## Identifying, among crystals of space group P2/m, a crystal of given longitudinal speed of sound

The task is to find which of 8 crystals of space group P2/m has a longitudinal speed of sound of 5.853 km/s, within 0.040 km/s. The longitudinal speed of sound is calculated for one candidate at a time with MEAM in LAMMPS. For each candidate, the mean atomic mass is known in advance. The values are as follows.

| candidate | mean atomic mass (u) |
|---|---|
| Fe3Co2Ni7 | 58 |
| Ni7Pd | 65 |
| Ni5Pd | 67 |
| Fe3Co2Ni | 57 |
| Al7Co | 31 |
| MnFe3 | 56 |
| CoCu5 | 63 |
| NiPt7 | 178 |

Among crystals of space group P2/m, a higher mean atomic mass has in earlier results mostly gone with a lower longitudinal speed of sound, and the choice is made accordingly.

The first candidate is Ni7Pd, with a calculated longitudinal speed of sound of 5.673 km/s.

This is below the target, so a crystal with a lower mean atomic mass is taken next: MnFe3, with a mean atomic mass of 56 u. It gives 5.853 km/s.

This lies within the tolerance, which identifies this crystal as the one sought.